Using PBE in VASP, I look for the pressure at which Te2SeO9 (P-3m1) reaches a density of 5.003 g/cm³, within 0.030 g/cm³. Available settings: 0, 4, 8, 12 and 16 GPa. Calculations at other settings are not possible.

I start at 16 GPa and obtain 5.398 g/cm³. Result so far: too high. It is known that pressure raises the density, which points to 8 GPa. That run gives 5.168 g/cm³.

From a straight line through the last two points, the target lies at roughly 2.3 GPa. I use 4 GPa and get 5.009 g/cm³. This meets the target within the tolerance, which ends the search after three runs.